Matching a wanted maximum atomic spin moment within films that contain nickel

This search runs through 13 films that contain nickel one by one. It stops at a maximum atomic spin moment of 3.018 μB, within 0.090 μB. All calculations use PBEsol in Quantum ESPRESSO. The density of states near the Fermi level of every candidate is known from earlier calculations. It is listed below.

```
candidate       crystal structure                    film  DOS within 0.2 eV of the Fermi level (states/eV per atom)
FeNi4(100)                      –  7 Å, Ni at the surface                                                      1.387
Fe2Ni2Ru(110)                   –  8 Å, Ru at the surface                                                      1.094
FeNiPt(11-20)                P3m1                   5.3 Å                                                      1.107
CoNiPdPt(110)                P4mm                   3.8 Å                                                      1.566
NiPt(11-20)                  R-3m                   6.7 Å                                                      1.579
Fe2CoNi(110)               P4/mmm                   4.1 Å                                                      0.739
FeCoNi2(110)                 Pmmm                   6.0 Å                                                      0.931
FeNi3(100)                   Pmmn                   4.0 Å                                                      1.259
Fe2Ni(110)                 I4/mmm                   3.5 Å                                                      1.084
Ni5Pd2(100)                  C2/m                   8.0 Å                                                      1.753
Ni5Pd(100)                      –  8 Å, Ni at the surface                                                      1.742
FeCo2NiB2(110)               Fmm2                   7.2 Å                                                      0.896
MnNi2Ge(110)              Heusler                   6.1 Å                                                      0.575
```

The choice is guided by earlier results for films that contain nickel. There, a higher density of states near the Fermi level usually means a smaller maximum atomic spin moment. Candidate one is FeNi3(100). Result: 2.879 μB. The value lies below the target. A candidate with a lower density of states near the Fermi level is needed. FeNiPt(11-20), at 1.107 states/eV per atom, gives 3.006 μB. This is the crystal that was looked for. The search took two runs.